We sought the pressure at which the lattice parameter a of TiO2 (P4_2/nmc) reaches 3.385 Å, within 0.003 Å, using LAK calculations in VASP. Runs can be carried out only at 0, 4, 8 and 16 GPa, with no intermediate settings.

Starting at 0 GPa, we obtain 3.402 Å. It is known that pressure usually shortens the lattice parameters. As the value reached so far is too high, the search moves to the side this points to, where 8 GPa gives 3.372 Å. According to a linear estimate from the last two runs, the target is reached at about 4.5 GPa. At 4 GPa, the closest available setting, we find 3.386 Å. Since this is within the tolerance, the search is complete after three runs.

A full record of these runs, arranged in the order in which they were performed, is given in the table that follows.

```json
[
  {"pressure (GPa)": 0, "a (Å)": 3.402},
  {"pressure (GPa)": 8, "a (Å)": 3.372},
  {"pressure (GPa)": 4, "a (Å)": 3.386}
]
```